The question is which pressure brings the Fermi velocity of MoP (WC type) to 6.55 ×10⁵ m/s, within 0.01 ×10⁵ m/s. Calculations with PBEsol in the unnamed code answer it. Runs are possible only at 0, 2, 4 and 6 GPa.

The first run, at 2 GPa, gives 6.38 ×10⁵ m/s. That is too low. The direction is not yet clear, so a second run follows at 6 GPa. It gives 6.55 ×10⁵ m/s. This meets the target of 6.55 ×10⁵ m/s within the tolerance. The search stops after two runs.